### The thickness of a film with (0001) faces that gives TaSi2 (P6_422) a chosen density of states near the Fermi level

The target is a density of states near the Fermi level of 0.650 states/eV per atom for TaSi2 (P6_422), within 0.010 states/eV per atom. The setting to vary is thickness of a film with (0001) faces. Each run uses vdW-DF2 in SIESTA. The structures came from an earlier relaxation. That relaxation used PBEsol. The settings at which a calculation may be performed are restricted to 6.6, 8.7, 10.9 and 13.1 Å.

The first result is 0.867 states/eV per atom. It comes from the run at 6.6 Å. The first run used a setting at one end of the range. Its result was too high. Only settings on one side remain. The next run uses 10.9 Å. It gives 0.726 states/eV per atom. The result came closer to the target. The next run moves further, to 13.1 Å. It yields 0.646 states/eV per atom. The target is 0.650 states/eV per atom, and this is within the tolerance. We stop here.